**Target transverse speed of sound: a search among crystals of three elements**

Among 14 crystals of three elements, we look for one whose transverse speed of sound lies within 0.1 km/s of 2.6 km/s. The calculations use VASP at the r2SCAN level, one candidate at a time.

Each candidate's mean nearest-neighbour distance has already been calculated. The values are summarised in the table below.

| candidate | structure | mean nearest-neighbour distance (Å) |
|---|---|---|
| B2SbAs | R3m | 2.121 |
| AlGa2P3 | P3m1 | 2.361 |
| MgGeP2 | I-42d | 2.382 |
| Mg4Te3S | Cm | 2.628 |
| AlIn4Sb5 | I-4m2 | 2.794 |
| Ca3SiN | Pm-3m | 2.595 |
| TiMoN2 | Pmm2 | 2.146 |
| Al3SbAs2 | Cmcm | 2.619 |
| KSnP | P6_3mc | 2.831 |
| LaTlS2 | R-3m | 3.001 |
| Y3AlP4 | Pm-3m | 2.794 |
| Sc3PbC | Pm-3m | 2.466 |
| GaAlSb2 | R3m | 2.663 |
| CdHg4S5 | Imm2 | 2.561 |

The choice of candidate is guided by earlier results for crystals of three elements: in these, the mean nearest-neighbour distance and transverse speed of sound mostly move in opposite directions, so a larger mean nearest-neighbour distance points to a lower transverse speed of sound.

For the first candidate, B2SbAs, the result is 4.3 km/s. Since the value is too high, Sc3PbC is tried next because of its larger mean nearest-neighbour distance of 2.466 Å. Its result is 3.6 km/s. A straight line through the last two results puts the target at a mean nearest-neighbour distance of about 2.959 Å. Of the remaining candidates, LaTlS2 comes closest (3.001 Å), and it gives 2.0 km/s. Since the value is too low, KSnP is tried next because of its smaller mean nearest-neighbour distance of 2.831 Å. Its result is 2.4 km/s. As the value falls short of the target, a crystal with a smaller mean nearest-neighbour distance is chosen next. This is AlIn4Sb5, at 2.794 Å, and the result is 2.1 km/s. Against the rule of thumb, AlIn4Sb5 takes the value further from the target. Clearly the mean nearest-neighbour distance is not all that matters, and the search goes on. Since the value is too low, GaAlSb2 is tried next because of its smaller mean nearest-neighbour distance of 2.663 Å. Its result is 2.6 km/s. That matches the target within the tolerance, and the search stops.